Which of 12 crystals that contain germanium has a maximum zone-centre phonon frequency without LO shift of 228.7 cm⁻¹, within 20.0 cm⁻¹? I calculate the maximum zone-centre phonon frequency without LO shift one candidate at a time with AM05 in VASP 6.6.1. The mean atomic mass is already known for each candidate, as listed below.

\begin{tabular}{lrr}
\hline
candidate & structure & mean atomic mass (u) \\
\hline
TiPdGe & half-Heusler & 75.64 \\
TiGe2SnO6 & P4/mmm & 40.78 \\
GeS2 & I-42d & 45.58 \\
Ge2TeSe & P4/mmm & 87.96 \\
InGe & zinc blende & 93.72 \\
SiGe & Pmma & 50.36 \\
GeSn & zinc blende & 95.67 \\
HfPdGe & half-Heusler & 119.18 \\
SiGe & P-6m2 & 50.36 \\
SiGe2 & C2/m & 57.78 \\
HfGeO4 & I-4m2 & 52.52 \\
CoGe & P2\_13 & 65.78 \\
\hline
\end{tabular}

Within crystals that contain germanium, earlier results link a higher mean atomic mass to a lower maximum zone-centre phonon frequency without LO shift in most cases. I let this steer the search.

The search begins with HfGeO4, with a maximum zone-centre phonon frequency without LO shift of 733.9 cm⁻¹.

That is too high, so I turn to a crystal with a higher mean atomic mass: HfPdGe, at 119.18 u. It gives 207.3 cm⁻¹.

The result is below the target. Next is GeSn, whose mean atomic mass is lower at 95.67 u. It gives 227.9 cm⁻¹.

That puts it within the tolerance of the target, so this is the crystal sought, found after three runs.